### Finding the biaxial strain in the (100) plane that gives HfTi5C3N3 (Cm) the wanted density

The target was a density of 6.584 g/cm³ for HfTi5C3N3 (Cm), with a tolerance of 0.020 g/cm³, and the setting to find was the biaxial strain in the (100) plane. All runs used r2SCAN in VASP 6.6.1. I was limited to runs at 0, +1.2, +2.4 and +3.6 %, so no intermediate settings were tried.

My first run was at 0 %. It gave 6.703 g/cm³. The result so far was too high, and stretching a crystal usually lowers its density. That pointed to +2.4 % as the next setting, which gave 6.465 g/cm³. From a linear estimate based on the last two runs, the target lay at about +1.2 %. I used +1.2 %, the nearest setting available, and got 6.581 g/cm³. Since that was close enough to 6.584 g/cm³, no further runs were needed.